Using HSE06 in the unnamed code, I calculated the maximum gap near the Fermi level for one candidate at a time, to find which of 9 ruthenium-doped crystals reaches 2.121 eV within 0.070 eV. As a starting point, here are the distances to the site's neighbours of the candidates from earlier calculations.

| candidate | crystal structure | defect | mean distance to neighbours (Å) |
|---|---|---|---|
| LiNbO3 | R-3 | Ru-doped, cell of 40 atoms | 1.9514 |
| CuInS2 | I-42d | Ru-doped, cell of 40 atoms | 2.4225 |
| BaSi2 | Pnma | Ru-doped, cell of 24 atoms | 2.4410 |
| GeTe | R3m | Ru-doped, cell of 32 atoms | 2.7573 |
| LiLa2FeO6 | R-3 | Ru-doped, cell of 40 atoms | 1.9231 |
| Ta2O5 | Cmmm | Ru-doped, cell of 28 atoms | 1.9346 |
| ZrO2 | P2_1/c | Ru-doped, cell of 24 atoms | 2.1418 |
| Cu2ZnSnS4 | I-42m | Ru-doped, cell of 32 atoms | 2.3962 |
| Ta3N5 | Cmcm | Ru-doped, cell of 48 atoms | 2.0512 |

In earlier results for ruthenium-doped crystals, the distances to the site's neighbours and maximum gaps near the Fermi level mostly move in opposite directions, a larger distance to the site's neighbours going with a smaller maximum gap near the Fermi level. I used this when choosing among the candidates.

1. I began with Ru-doped Cu2ZnSnS4, whose maximum gap near the Fermi level came out as 0.790 eV.
2. The result being too low, the next candidate was Ru-doped Ta2O5, which has a smaller distance to the site's neighbours (1.9346 Å). It gave 2.062 eV.

The search can stop here, as this crystal matches the target value, 2.121 eV.